**Which thickness of a film with (100) faces gives ZnHgF4 (Cmmm) the mean nearest-neighbour distance we want?**

At which thickness of a film with (100) faces does the mean nearest-neighbour distance of ZnHgF4 (Cmmm) reach 2.075 Å, within 0.002 Å? I answer this with LDA calculations in Quantum ESPRESSO 7.5. I can only run the calculations at 3.5, 7, 10.5 and 14 Å, so the answer must be picked from these settings.

My first run, at 14 Å, gives 2.043 Å. Because the first setting was already the last one available in its direction, a value that is too low leaves me with one side to search. I pick 7 Å and obtain 2.059 Å.

That step was in the right direction, though too small. At 3.5 Å, further along, I get 2.076 Å. That is close enough to 2.075 Å, and the search ends.